At which biaxial strain in its plane does the minimum direct gap of TlI (single layer) come to 4.289 eV, within 0.010 eV? PBE0@PBE calculations in GPAW 26.7.0 were used to find out. Before these calculations, all structures were relaxed with r2SCAN+rVV10. Runs were restricted to 0, +1.5, +3 and +6 %.

The first run, at 0 %, gave 4.148 eV.
The search started from an end setting, where the value was found to be too low. This left settings on one side only. +3 % followed and yielded 4.284 eV.
This satisfied the target value, 4.289 eV, within the tolerance. The search was stopped after two runs.